# The ionisation energy of films that contain phosphorus and the search for a wanted value

The target is an ionisation energy of 5.283 eV, with a tolerance of 0.040 eV, and the candidates are 11 films that contain phosphorus. Their ionisation energy is calculated one by one with PBE in CP2K 2026.2. Before these calculations, the structures were relaxed with a different method, r2SCAN.

The band gap of each candidate, known from earlier calculations, is listed in the table below.

| candidate | crystal structure | film | band gap (eV) |
|---|---|---|---|
| In2AsP(11-20) | R3m | 8.5 Å | 1.09 |
| AlP(10-10) | wurtzite | 6.7 Å | 1.98 |
| Al3AsPN(11-20) | P3m1 | 3.7 Å | 1.66 |
| OsP2(010) | Pnnm | 14.7 Å | 0.53 |
| Ag3PS4(100) | Pmn2_1 | 3.8 Å | 1.59 |
| LuPO4(110) | I4_1/amd | 9.6 Å | 4.67 |
| Ga4SbAsP2(11-20) | R3m | 6.1 Å | 0.28 |
| Al2BAsP2(100) | Imm2 | 9.2 Å | 0.91 |
| Al7As5P2(110) | – | 14 Å, P at the surface | 0.87 |
| Sr3P4(010) | Fdd2 | 12.9 Å | 0.95 |
| GaIn4P5(11-20) | R3m | 6.1 Å | 0.70 |

The choice was guided by a trend seen in earlier results for films that contain phosphorus, namely that a larger band gap mostly comes with a higher ionisation energy.

1. For Sr3P4(010), the first candidate, the ionisation energy is 3.248 eV.
2. With the result too low, LuPO4(110) is chosen next for its larger band gap of 4.67 eV. It gives 7.478 eV.
3. This is too high, so a crystal with a smaller band gap is tried next: AlP(10-10), whose band gap is 1.98 eV. It gives 6.020 eV.
4. As this is above the target, the next candidate is In2AsP(11-20), whose band gap of 1.09 eV is smaller. Its calculation yields 5.117 eV.
5. The value falls short of the target, and the search therefore moves to a larger band gap. For Ag3PS4(100), with a band gap of 1.59 eV, the result is 5.254 eV.

Since this lies within the tolerance, the crystal in question is the one sought, and the search stops after five runs.